The aim is to find, among 12 crystals that contain lithium, one with a volume per atom of 17.50 Å³ to within 0.40 Å³. I compute the volume per atom for one candidate at a time using PBE in VASP 6.6.1. I use the known mean atomic mass of the candidates, given below, to guide the search.

```
candidate,structure,mean atomic mass (u)
LiF,R-3m,12.97
Li2Al3H9,P4/mmm,7.42
LiH5,Cmmm,2.00
LiAu,NiAs type,101.95
Li6Tl2B,Fm-3m,51.25
Li4Al2Mo,P6/mmm,25.38
Li2C,I4/mmm,8.63
LiGe2P3,P-4m2,40.85
Li4GeN2,I4/mmm,18.34
LiHf3Si,P4mm,114.10
LiPb2O3,P6/mmm,78.22
Li2F,rutile,10.96
```

In earlier results for crystals that contain lithium, candidates with a higher mean atomic mass mostly showed a larger volume per atom. I choose the next candidate accordingly.

1. I begin with Li2C and find a volume per atom of 8.86 Å³.
2. With the result below the target, I move to LiPb2O3, whose mean atomic mass of 78.22 u is higher. The calculation gives 18.85 Å³.
3. The value lies above the target, so I select Li6Tl2B, with a lower mean atomic mass of 51.25 u. I find 17.61 Å³.

This crystal is the one sought, as its value is close enough to 17.50 Å³ to meet the tolerance.